Runs with PBEsol in FLEUR are used to find a crystal with a minimum direct gap of 6.15 eV, within 0.10 eV. There are 14 crystals of space group R-3c to choose from, and they are calculated one at a time. The crystal structures had been relaxed with r2SCAN before these calculations.

The candidates and their known mean atomic mass are listed below.

| candidate | mean atomic mass (u) |
|---|---|
| Al2O3 | 20.39 |
| LaGaO3 | 51.33 |
| LiTaO3 | 47.18 |
| ScAlO3 | 23.99 |
| La2O3 | 65.16 |
| Ga2O3 | 37.49 |
| InF3 | 42.95 |
| Ca4PdO6 | 32.98 |
| AlBiO3 | 56.79 |
| Bi2O3 | 93.19 |
| LaAlSe3 | 80.56 |
| LaAlO3 | 42.78 |
| TeO3 | 43.90 |
| LaAlS3 | 52.41 |

Among crystals of space group R-3c, a higher mean atomic mass mostly goes with a smaller minimum direct gap. The search uses this to pick candidates. The first candidate is Ca4PdO6. Its minimum direct gap comes out as 1.82 eV. The value is below the target. The next candidate should have a lower mean atomic mass. Al2O3 has 20.39 u, and it gives 6.14 eV. The result for Al2O3 is 6.14 eV. This meets the target.